Which of 10 films with (11-20) faces that contain germanium reaches an electron affinity of 3.343 eV, within 0.040 eV? We answer this with LDA in SIESTA, calculating one candidate at a time. The crystal structures come from an earlier relaxation with PBE. Earlier calculations supply these values of the band gap for the candidates:

```
candidate            crystal structure                    film  band gap (eV)
Sr3Ge2PbCl12(11-20)                  –  8 Å, Ge at the surface          3.024
CaGaGeH(11-20)                    P3m1                  10.4 Å          0.508
Si2Ge5C3(11-20)                    R3m                   6.9 Å          0.175
GePb3C2(11-20)                    P3m1                   4.0 Å          0.440
ZnGeO3(11-20)                      R-3                   5.0 Å          1.891
Si2GeSn(11-20)                     R3m         6.2 Å, H-capped          1.405
SiGe(11-20)                       P3m1         5.9 Å, H-capped          1.456
Si2Ge3Sn(11-20)                   P3m1         8.2 Å, H-capped          1.053
Ge(11-20)                          R-3        12.5 Å, H-capped          0.234
SiGe5(11-20)                      P3m1         6.1 Å, H-capped          1.245
```

The search draws on a trend from earlier results: films with (11-20) faces that contain germanium with a larger band gap mostly have a smaller electron affinity.

We start with SiGe5(11-20), whose electron affinity comes out as 3.507 eV. Since the value is too high, we move to a larger band gap and calculate SiGe(11-20) (1.456 eV), which yields 3.353 eV. That matches the target of 3.343 eV within the tolerance, and the search ends after two runs.